# Screening crystals of two elements for a chosen effective electron mass

One at a time, 12 crystals of two elements are calculated with rSCAN in Quantum ESPRESSO 7.5 until one has an effective electron mass of 0.413 mₑ, within 0.030 mₑ. The crystal structures come from an earlier relaxation with r2SCAN. Earlier calculations supply the following values of band gap:

```
candidate	band gap (eV)
SiC (wurtzite)	2.7
La2O3 (P-3m1)	4.3
TiO2 (P6_222)	4.0
Li3P (P6_3/mmc)	1.0
MgS (wurtzite)	4.0
Li3N (P6_3/mmc)	1.8
CdF2 (fluorite)	3.6
Y2O3 (P-3m1)	4.7
Rb2S (antifluorite)	2.2
CuI (zinc blende)	1.7
AgCl (rock salt)	1.4
KF (rock salt)	6.8
```

Earlier results for crystals of two elements show that those with a larger band gap mostly have a larger effective electron mass. This guides the choice.

The first candidate is Li3N, with an effective electron mass of 0.355 mₑ.

Too low. Moving to a larger band gap, the next candidate is Rb2S (2.2 eV), which yields 0.346 mₑ.

Moving to Rb2S took the result away from the target, so the band gap is only a rough guide. The search goes on. With the result below the target, SiC is calculated next, as its band gap of 2.7 eV is larger. This yields 0.352 mₑ.

That is too low, so a crystal with a larger band gap comes next: CdF2, with 3.6 eV. It gives 0.395 mₑ.

The search therefore ends here with the crystal sought.